### Which of the crystals of two elements has the wanted phonon-limited resistivity at 300 K

Which of the 9 crystals of two elements has a phonon-limited resistivity at 300 K of 19.54 μΩ cm, within 0.70 μΩ cm? We calculate the phonon-limited resistivity at 300 K of one candidate after another with PBEsol in the unnamed code.

We begin from the Drude plasma energies obtained in earlier calculations, shown for each candidate in the table that follows.

```json
[
  {"candidate": "TiCu", "structure": "P4/nmm", "Drude plasma energy (eV)": 4.5},
  {"candidate": "Al3Pt2", "structure": "P-3m1", "Drude plasma energy (eV)": 5.4},
  {"candidate": "YIn3", "structure": "Cu3Au type", "Drude plasma energy (eV)": 6.4},
  {"candidate": "Rh2P", "structure": "antifluorite", "Drude plasma energy (eV)": 6.8},
  {"candidate": "Cu3Ag", "structure": "I4/mmm", "Drude plasma energy (eV)": 8.8},
  {"candidate": "Zr3In", "structure": "I4/mmm", "Drude plasma energy (eV)": 3.9},
  {"candidate": "AgMo3", "structure": "Cu3Au type", "Drude plasma energy (eV)": 6.8},
  {"candidate": "TiB2", "structure": "P6/mmm", "Drude plasma energy (eV)": 3.6},
  {"candidate": "RhRu3", "structure": "P-6m2", "Drude plasma energy (eV)": 7.5}
]
```

Within crystals of two elements, those with a higher Drude plasma energy have in earlier results mostly shown a lower phonon-limited resistivity at 300 K, so the Drude plasma energy serves as a guide when choosing among the candidates. For the first candidate, YIn3, the calculation gives 12.63 μΩ cm. Since the result is below the target, we turn to a crystal with a lower Drude plasma energy, namely TiCu (4.5 eV). It gives 16.54 μΩ cm. That is too low, so the next candidate should have a lower Drude plasma energy: Zr3In, with 3.9 eV, which gives 46.59 μΩ cm. After three runs, the search stops without finding the crystal it was meant to find. The rule behind the search and the values obtained so far place the wanted Drude plasma energy between 3.9 eV and 4.5 eV, but no remaining candidate has a Drude plasma energy in that range. Of the crystals computed, TiCu came closest, with 16.54 μΩ cm.